Among 10 crystals of space group P-3m1, the aim is to find a crystal with an effective electron mass of 0.457 mₑ, within 0.020 mₑ. Each candidate is calculated in turn, using LDA in GPAW. The geometries entering the workflow had already been relaxed using PBEsol, not the method of the property calculations. The table below lists the band gap of each candidate, as known from earlier calculations.

\begin{tabular}{lr}
\hline
candidate & band gap (eV) \\
\hline
BaMg2Bi2 & 0.563 \\
ScGaCu2O4 & 1.066 \\
BaMg2Sb2 & 0.796 \\
Ba2GeTe3 & 0.552 \\
KLiNb2Se4 & 0.591 \\
YGa2InO6 & 1.864 \\
Ba3HfTi2O9 & 2.100 \\
BaSr2Ti3O9 & 1.777 \\
Ba3Hf2TiO9 & 2.570 \\
Pb2SeS & 1.018 \\
\hline
\end{tabular}

In earlier results for crystals of space group P-3m1, crystals whose band gap is larger mostly have an effective electron mass that is larger, which serves as a guide for the selection.

The search starts with Ba2GeTe3, and the calculation gives 0.211 mₑ. This is too low, so the next candidate should have a larger band gap. The choice is ScGaCu2O4, whose band gap is 1.066 eV, and it gives 0.468 mₑ. With this value the crystal meets the requirement, and no further candidates need to be calculated.